Here the search runs over 12 crystals that contain strontium: the aim is a volume per atom of 13.97 Å³, within 0.10 Å³, and each candidate is calculated on its own with PBE+U in VASP 6.6.1.

What we do know beforehand is the mean atomic mass of every candidate, as follows.

| candidate | mean atomic mass (u) |
|---|---|
| Sr3FeNiO6 (R-3c) | 43.0 |
| Sr3V4O9 (C2) | 38.2 |
| Sr2LiCo3O6 (Fmmm) | 37.9 |
| Sr2Tl2NiO6 (I4/mmm) | 67.2 |
| Sr3MnGe5O14 (P321) | 39.3 |
| Sr3Ta2CoO9 (C2) | 55.2 |
| Sr4Mn6MoO16 (I-43m) | 38.2 |
| Sr2Mn2Ni5F18 (P-1) | 34.1 |
| Sr5V3Ni2O15 (P-3m1) | 37.9 |
| SrVSiO5 (C2/c) | 30.8 |
| SrCr7O12 (Im-3) | 32.2 |
| NaSrMnO3 (Cmce) | 35.6 |

The choice is guided by what earlier results show for crystals that contain strontium: those with a higher mean atomic mass mostly also have a larger volume per atom.

The search opens with Sr2Mn2Ni5F18, and the result is 12.91 Å³.

Too low, so we turn to a higher mean atomic mass, choosing Sr3MnGe5O14 (39.3 u), which gives 14.01 Å³.

This is the crystal being sought, so the search ends here.